For CoNi2Si6 (Immm), the biaxial strain in the (001) plane is to be found at which the density equals 4.93 g/cm³ to within 0.01 g/cm³. The question is answered by calculations with MACE-MPA-0, using MACE. No settings other than -2.4, -1.6, -0.8 and 0 % were considered in the calculations.

The first run, at 0 %, gives 4.81 g/cm³.
The next run used -0.8 %, which gave 4.85 g/cm³. This setting was chosen on the side indicated by physics, since stretching a crystal usually lowers its density and the preceding value was too low.
The last two runs, joined by a straight line, place the target at about -2.40 %. At -2.4 %, the nearest setting available, 4.93 g/cm³ is obtained.
This value lies within the tolerance, so the search was concluded after three runs.